For BaCa2Ti3O9 (Cmmm), we look for the biaxial strain in the (100) plane that brings the band gap to 1.77 eV, within 0.01 eV. Each setting is calculated with PBEsol, using GPAW. Possible runs are restricted to the settings 0, +0.5, +1 and +1.5 %.

We start at 0 % and obtain 1.81 eV. First run: extreme setting, value too high. Only the settings on one side remain, so +1 % comes next. Result: 1.76 eV. With this, the target 1.77 eV is met within the tolerance. The search is complete.